Finding the biaxial strain in its plane that gives WMoSe4 (single layer) the effective electron mass I want

The aim is to locate the biaxial strain in its plane for which the effective electron mass of WMoSe4 (single layer) comes to 0.424 mₑ within 0.009 mₑ, using PBE in GPAW 26.7.0. Only -2, 0, +1 and +2 % are available as settings for the runs.

The first run, at 0 %, gives 0.460 mₑ. The result lies above the target, and a second run at +2 % is needed to see which way the value moves. It comes out at 0.399 mₑ.

From a straight line through the last two runs, the target should be met at around +1.2 %. The closest setting is +1 %, and it gives 0.421 mₑ. The result is within the tolerance, which ends the search after three runs.